At which thickness of a film with (11-20) faces does the surface energy of TiWPC (R3m) come to 2.256 J/m², within 0.007 J/m²? Calculations with PBEsol in GPAW give the answer. Results can be looked up for the settings 4.7, 6.3, 7.8 and 9.4 Å, but not for any intermediate setting.

Starting at 6.3 Å, we obtain 2.376 J/m². This value is too high. With only one run we cannot tell in which direction to move, so we try 4.7 Å next and get 2.252 J/m². This is within the tolerance, so the search stops here.